# Tuning of the volume per atom of ReW2 (Fmmm) by biaxial strain in the (001) plane

For ReW2 (Fmmm), the biaxial strain in the (001) plane giving a volume per atom of 16.051 Å³ within 0.020 Å³ is located with SevenNet-l3i5 calculations in SevenNet 0.13.0. Runs are restricted to -1, 0, +1 and +2 %, and no other settings can be used.

A first run is made at 0 %, giving 15.875 Å³.

It is known that stretching a crystal usually gives it more volume. With the current value too low, +2 % was therefore chosen next, and 16.199 Å³ was obtained.

A linear estimate from the last two runs puts the target near +1.1 %. At +1 %, the closest setting available, 16.039 Å³ is obtained.

This result lies within the tolerance of the target value, so no further runs were made.